# Locating the biaxial strain in the (0001) plane that yields a desired density for LiNbO2 (P6_3/mmc)

The aim is a density of 5.715 g/cm³ (tolerance 0.009 g/cm³) for LiNbO2 (P6_3/mmc), to be reached by varying the biaxial strain in the (0001) plane. Calculations use WC in SIESTA 5.4.2. The accessible settings are restricted to -0.5, 0, +0.5 and +1 %.

We start at 0 % and obtain 5.743 g/cm³. The value obtained so far is too high. It is known that stretching a crystal usually lowers its density, so the search moves to +1 % and obtains 5.649 g/cm³.

Linear estimation from the two latest runs gives about +0.30 %. The nearest available setting is +0.5 %, which returns 5.696 g/cm³. No available setting meets the tolerance. The target 5.715 g/cm³ falls between the results for 0 % and +0.5 %, of which +0.5 % comes closest at 5.696 g/cm³, and a straight line between them reaches the target near +0.30 %.